The aim is to find the pressure at which AlAs (zinc blende) has a minimum direct gap of 1.89 eV, to within 0.03 eV. Each run uses PBEsol in Elk. Results can be obtained at 0, 1.5, 3, 4.5 and 6 GPa, but not at intermediate settings.

The first run, at 3 GPa, gives 2.18 eV.

This is too high, and one run does not show which direction to take. A second run at 4.5 GPa gives 2.31 eV.

A linear estimate from the last two results puts the target near -0.3 GPa. The closest setting available, 0 GPa, gives 1.88 eV.

The search ends here, after three runs. The result is within the tolerance.